### Adjusting the strain along [0001] under uniaxial stress to reach a required transverse strain of GaIn3O6 (R3)

The question is at which strain along [0001] under uniaxial stress the transverse strain of GaIn3O6 (R3) reaches −0.286 %, within 0.060 %. This is answered by calculations with PBE in VASP 6.6.1. Only a fixed set of settings can be used for the runs, namely -2.4, -1.2, +1.2 and +2.4 %.

At −2.4 %, a value of 0.589 % is obtained. The value so far is too high. Since a crystal that is stretched in one direction usually shrinks across it, the next run uses +1.2 %, which gives −0.281 %. With this, the tolerance is satisfied and the search was stopped.